We ask what pressure brings the minimum direct gap of In2O3 (Ia-3) to 1.034 eV, allowing a deviation of 0.020 eV. The answer is sought through calculations with PBE in VASP. The calculations, however, can be carried out only at the settings 0, 3, 6, 9 and 12 GPa, and the answer must therefore be sought among these values.

Starting at 12 GPa, one obtains 1.300 eV.

The search began at an end of the available settings, where the result proved too high. With every remaining option on the opposite side, the natural next step was 6 GPa, and it produced 1.121 eV.

A straight line through the last two runs reaches the target at about 3.1 GPa. The nearest available setting is 3 GPa, which gives 1.023 eV.

The result falls within the tolerance of the target, and the search is complete after three runs.